For Ge (diamond), the biaxial strain in the (001) plane is sought at which the density equals 5.464 g/cm³ within a tolerance of 0.010 g/cm³. The calculations are done with PET-MAD-S 1.6 in UPET 0.3.1. Calculations can be carried out only at the following settings: -3.6, -2.4, -1.2 and 0 %.

Starting at 0 %, the calculation gives 5.243 g/cm³. It is known that stretching a crystal usually lowers its density. As the value so far is too low, the next setting lies on the side this indicates, and the run at -2.4 % gives 5.387 g/cm³.

A straight line through the last two runs reaches the target at about -3.7 %. The nearest available setting is -3.6 %, which gives 5.469 g/cm³. This result is acceptable within the tolerance, which ends the search.